For GaN (rock salt), we look for the share of N replaced by P that brings the lattice parameter a to 4.91 Å, within 0.05 Å. The runs are done with r2SCAN+SOC in the unnamed code. Runs can only be done at 0, 25, 50, 75 and 100 %. Nothing in between is available.

Starting at 25 %, the calculation returns 4.50 Å.

The value is below the target. To find the direction, a second run is made at 50 %, giving 4.74 Å.

A straight line through the last two runs reaches the target at about 68 %. The nearest available setting is 75 %, which gives 4.94 Å.

That is close enough to the target of 4.91 Å, so the search stops here after three runs.